# Search among crystals of space group Pmm2 for a target minimum direct gap

This search looks among 12 crystals of space group Pmm2 for a minimum direct gap of 2.0 eV, within 0.1 eV, calculating one candidate at a time with LDA in VASP. The crystal structures had been relaxed with PBE before these calculations. Each candidate's mean atomic mass is known beforehand and shown in the table below.

```
candidate  mean atomic mass (u)
BaZr2SnO6                    53
Sr2ZrTiO6                    41
HfWO5                        63
ZrTiPb2O6                    65
Ca2TiSnO6                    34
SrZr2SnO6                    48
ScIn5N6                      59
TiSnPb2O6                    68
CaZr2SnO6                    44
Sr2TiSnO6                    44
SnHClO                       43
Ba2ZrTiO6                    51
```

Among crystals of space group Pmm2, a higher mean atomic mass has mostly gone with a smaller minimum direct gap in earlier results. The search uses this as a guide.

Starting with BaZr2SnO6, the minimum direct gap comes out as 3.0 eV. Since the result is too high, ZrTiPb2O6 is chosen for its higher mean atomic mass (65 u). It gives 2.3 eV. The last two results, joined by a straight line, suggest a mean atomic mass near 70 u. Next is TiSnPb2O6 (68 u), the closest remaining, with 1.8 eV. Across three runs, the search did not find the wanted crystal. Going by the results and the guiding rule, its mean atomic mass ought to be between 65 u and 68 u. None of the untried candidates is in that range. The closest result came from TiSnPb2O6, at 1.8 eV.